We want to find the pressure at which GeAs2Te3S (Imm2) has a lattice parameter a of 5.653 Å, give or take 0.006 Å. To do so, we run calculations with PET-OMat-S in UPET 0.3.1. Only the following settings can be computed: 0, 1, 2 and 3 GPa.

We begin at 0 GPa, which gives 5.763 Å. The value so far is too high. Since pressure usually shortens the lattice parameters, the next setting to try is 2 GPa, on the side this points to. It gives 5.685 Å.

A linear estimate from the last two runs puts the target near 2.8 GPa. The nearest setting we can use is 3 GPa, and it yields 5.653 Å. That result lies within the tolerance, and the search ends here, after three runs.